The aim is to find the thickness of a film with (0001) faces at which HfC (P6_3/mmc) has a band gap of 0.38 eV, within 0.03 eV. The band gap is calculated with PBE in ABINIT. For this search, runs are limited to 4.6, 7, 9.3 and 11.6 Å.

The search starts at 4.6 Å, which gives 0.94 eV.

The first run used the outermost setting and gave a value that is too high. Only settings on one side remain, so the next run uses 9.3 Å. It gives 0.46 eV.

The direction was right, the step too short. A run at 11.6 Å gives 0.36 eV.

The value is within the tolerance. The search ends.